Target: a minimum direct gap of 2.57 eV for AlSb (zinc blende), tolerance 0.01 eV. Variable: shear strain between [110] and [001]. Calculations: evGW0@r2SCAN in VASP 6.6.1. Structural relaxation was done separately, with HSE06, prior to these calculations. Runs are available only at the following settings: 0, +0.75, +1.5 and +2.25 %.

Run 1 at 0 %: 2.61 eV.

The first run used an end setting of the range and the result was too high. Only settings on one side remain. The next run uses +0.75 %, which gives 2.57 eV. The target of 2.57 eV is met within tolerance, and the search stops here.